## Biaxial strain in the (001) plane and the in-plane stress of LiHO (P4/nmm)

This search determines the biaxial strain in the (001) plane that brings the in-plane stress of LiHO (P4/nmm) to -0.889 GPa (tolerance 0.200 GPa). Each run is an LDA calculation in Quantum ESPRESSO 7.5. Runs are available only at -2, -1, +1 and +2 %.

The search starts at -2 %, where the value is -1.862 GPa. The last result is too low. Given that more stretching needs more tensile stress, the search continues with +1 %. The result there is 0.823 GPa.

A linear estimate from the last two runs puts the target near -0.9 %. The closest setting available is -1 %, and it yields -0.891 GPa. This is within the tolerance, and the search ends.